The target was an elastic constant C12 of 133 GPa, within 6 GPa, among 10 crystals with the rock-salt structure. Each candidate was calculated separately with SevenNet-0 in SevenNet.

Values of the mean nearest-neighbour distance, taken from earlier calculations, were available for all candidates and are listed below.

| candidate | mean nearest-neighbour distance (Å) |
|---|---|
| VC | 2.0775 |
| RbCl | 3.3563 |
| LiCl | 2.5684 |
| RbF | 2.8634 |
| NbC | 2.2523 |
| BaSe | 3.3271 |
| ScN | 2.2562 |
| InN | 2.3555 |
| BaTe | 3.5378 |
| TaC | 2.2423 |

Among crystals with the rock-salt structure, a larger mean nearest-neighbour distance had mostly gone with a lower elastic constant C12 in earlier results, and the candidates were chosen accordingly.

First, TaC was calculated, giving 169 GPa. This was too high, so a crystal with a larger mean nearest-neighbour distance came next: LiCl, with 2.5684 Å. It gave 30 GPa. A straight line through the last two results put the target at a mean nearest-neighbour distance of about 2.3268 Å. Of the remaining candidates, InN (2.3555 Å) came nearest and gave 129 GPa. After three runs, InN was found to meet the target of 133 GPa, with 129 GPa.